## Finding a crystal with a chosen formation energy among crystals that contain ruthenium

Among 14 crystals that contain ruthenium, one with a formation energy of -0.70 eV/atom (tolerance 0.08 eV/atom) is sought. Each candidate is calculated separately, MACE-MPA-0 in MACE. The candidates and their mean nearest-neighbour distances, as found in earlier calculations, are as follows.

| candidate | structure | mean nearest-neighbour distance (Å) |
|---|---|---|
| TiRu2W | P4/mmm | 2.64 |
| TaVRuW | F-43m | 2.71 |
| NiPd2RuGe2 | P-6m2 | 2.52 |
| Al9AgIrRu | P4mm | 2.68 |
| RuP2 | Immm | 2.38 |
| RhRu | P3m1 | 2.65 |
| Sr2RuSnO6 | C2/m | 2.13 |
| Sc2Ni3Ru3C2 | P-4m2 | 2.13 |
| K2ZrRuO6 | Fm-3m | 2.15 |
| BaSrRu2O6 | Amm2 | 2.15 |
| AlFeNiRu | F-43m | 2.55 |
| TiAl3Ru4 | Im-3m | 2.63 |
| CoPtRuSi6 | Cmmm | 2.39 |
| RuO2 | I4_1/amd | 1.99 |

The choice of candidates follows a trend seen earlier for crystals that contain ruthenium. Those with a larger mean nearest-neighbour distance mostly have a higher formation energy.

The search starts at K2ZrRuO6, which gives a formation energy of -2.03 eV/atom. The result is too low. Moving to a larger mean nearest-neighbour distance, TiAl3Ru4 at 2.63 Å gives -0.71 eV/atom. This crystal meets the target within the tolerance. The search stops here.